# How I found the strain along [110] under uniaxial stress for a chosen volume per atom in Ni3Pt (Cu3Au type)

I wanted to find the strain along [110] under uniaxial stress at which Ni3Pt (Cu3Au type) has a volume per atom of 11.923 Å³, give or take 0.010 Å³, and used r2SCAN in VASP to get there. I can only run the calculations at -1.5, 0, +1.5 and +3 %, so the answer has to come from one of those settings.

I started at +1.5 % and got 11.969 Å³. The current value is too high. I went to 0 % because stretching a crystal usually gives it more volume, and that run returned 11.898 Å³. The target of 11.923 Å³ lies between the results for 0 % and +1.5 %, which are neighbouring settings, but neither result is within the tolerance. The closer one is 0 %, with 11.898 Å³. A straight line between the two results reaches the target at about +0.5 %.